The question here is at which biaxial strain in the (001) plane the Fermi velocity of WMo (Cmmm) reaches 8.031 ×10⁵ m/s, within 0.006 ×10⁵ m/s. I answered it with revTPSS calculations in VASP. We were limited to runs at -4.5, -3, -1.5 and 0 %.

A first run is made at 0 %. It gives 7.784 ×10⁵ m/s. The first result, taken at the outermost setting, was under the target. The search can only move one way from there, so -1.5 % followed, giving 7.952 ×10⁵ m/s.

The last step was in the right direction. More of the same change is needed. The run at -3 % gives 8.030 ×10⁵ m/s. This value is close enough to 8.031 ×10⁵ m/s. No further runs are needed.

The following table gives each run in the order of calculation.

| strain (%) | mean Fermi velocity (×10⁵ m/s) |
|---|---|
| 0 | 7.784 |
| -1.5 | 7.952 |
| -3 | 8.030 |